Which of 14 crystals that contain indium has a band gap of 3.94 eV, within 0.07 eV? The band gap is calculated with r2SCAN in the unnamed plane-wave code, one candidate at a time.

The table lists the mean atomic mass of each candidate, which is already known:

```
candidate           mean atomic mass (u)
InNiAg (I4mm)                         94
AlIn (CsCl type)                      71
ZrIn (P4/nmm)                        103
Al3InAs4 (Pmm2)                       62
AlIn2As3 (Imm2)                       80
Y3In2N5 (Immm)                        57
GaIn3P4 (P-43m)                       67
NbInO4 (C2/m)                         45
InCuSn (Amm2)                         99
In6SbAsP4 (C222)                      84
In2PN (Pmn2_1)                        69
In6S7 (P2_1/m)                        70
Sc2AlIn2N5 (R-3m)                     42
Al3Ga2InSb6 (P3m1)                    89
```

We rely on a trend seen in crystals that contain indium. There, the band gap is mostly smaller when the mean atomic mass is higher. The trend applies only to crystals that contain indium.

The first candidate is Al3Ga2InSb6. Its band gap comes out at 0.30 eV. This is too low. The next candidate should have a lower mean atomic mass. NbInO4, at 45 u, gives 3.99 eV. This is within the tolerance. The search is complete.